Target: a mean nearest-neighbour distance of 2.08 Å, within 0.01 Å, among 10 crystals of space group Amm2 that contain oxygen. Each candidate is calculated separately with PET-MAD-S 1.6 in UPET 0.3.1.

The mean atomic mass of each candidate is already known:

| candidate | mean atomic mass (u) |
|---|---|
| TaVSb2O10 | 45.39 |
| Sr2TaBiO6 | 66.12 |
| ZrHf3O8 | 62.89 |
| SrTiO3 | 36.70 |
| W3MoO12 | 52.47 |
| LiNbO3 | 29.57 |
| Ta3VO10 | 53.84 |
| RbLiTa2O6 | 55.03 |
| CrW2MoO12 | 44.23 |
| Li8SiGeO8 | 15.79 |

Earlier results for crystals of space group Amm2 that contain oxygen show that those with a higher mean atomic mass mostly have a larger mean nearest-neighbour distance. This guides the choice of candidates. The first candidate is LiNbO3. Its mean nearest-neighbour distance comes out as 1.86 Å. Since the result falls short of the target, the search turns to RbLiTa2O6, whose mean atomic mass is higher, at 55.03 u. Its result is 2.01 Å. Too low. Moving to a higher mean atomic mass, ZrHf3O8 (62.89 u) is calculated next and gives 2.06 Å. A straight line through the last two results puts the target at a mean atomic mass of about 66.03 u. Of the remaining candidates, Sr2TaBiO6 comes nearest (66.12 u). It gives 2.08 Å. With a deviation from 2.08 Å inside the tolerance, this crystal is the one sought.